## Finding the pressure that gives SiO2 (I-42d) a chosen effective electron mass

Which pressure gives SiO2 (I-42d) an effective electron mass of 0.60 mₑ? A deviation of up to 0.01 mₑ is accepted. The effective electron mass is calculated with mBJ in VASP 6.6.1. All crystal structures had been relaxed with r2SCAN before these calculations. Runs are possible only at 0, 2, 4 and 8 GPa.

The first run, at 8 GPa, gives 0.57 mₑ. The result is too low, and the first run sat at the edge of the range. So only one direction is left. Running 4 GPa gives 0.60 mₑ. Close enough to the target of 0.60 mₑ. The search ends after two runs.